Which biaxial strain in the (010) plane gives HfAlGaMoO8 (Cm) the required mean nearest-neighbour distance

The task is to find the biaxial strain in the (010) plane at which the mean nearest-neighbour distance of HfAlGaMoO8 (Cm) reaches 1.875 Å, within 0.001 Å. vdW-DF-C09 calculations in SIESTA 5.4.2 provide the answer. We can run calculations only at -2.4, -1.2, 0, +1.2 and +2.4 %.

We start at -1.2 % and obtain 1.856 Å. The current result is too low, and stretching a crystal usually moves its atoms apart. The search therefore tries +1.2 % next and obtains 1.869 Å. A linear estimate from the last two results points to roughly +2.3 %, so the next run goes to +2.4 %, the closest available setting, and returns 1.875 Å. The result lies within the tolerance, which ends the search after three runs.